**The bulk modulus of crystals of space group P4/mmm that contain sulfur: a targeted search**

This protocol describes a search through 11 crystals of space group P4/mmm that contain sulfur for a bulk modulus of 40.82 GPa, within 3.00 GPa. The candidates are calculated one by one with MACE 0.3.16 at the MACE-MPA-0 level.

The following table gives, for each candidate, the formation energy as found in earlier calculations.

| candidate | formation energy (eV/atom) |
|---|---|
| La2TiCoS6 | −1.33 |
| YTiSO2 | −2.46 |
| CdSnS2 | −0.43 |
| Mg5ZnS6 | −1.27 |
| CaSnSO2 | −1.63 |
| Pb4Te2SeS | −0.44 |
| SrMgS2 | −1.60 |
| CaTiSO2 | −2.55 |
| In2SeS | −0.41 |
| BaPbSO2 | −1.40 |
| Mg2Cd2SO3 | −1.49 |

The choice is guided by earlier results for crystals of space group P4/mmm that contain sulfur. In those, crystals with a higher formation energy mostly show a lower bulk modulus.

The first calculation, for BaPbSO2, gives 48.71 GPa. That is too high, so a crystal with a higher formation energy is next: Mg5ZnS6, with a formation energy of −1.27 eV/atom. It gives 71.59 GPa. Mg5ZnS6 does not follow the rule of thumb: its result lies further from the target. This shows that the formation energy is not all that matters. The search continues. We are above the target and go to a higher formation energy: the calculation for Pb4Te2SeS, with a formation energy of −0.44 eV/atom, yields 40.12 GPa. This crystal is therefore the one we were looking for, and the search ends after three runs.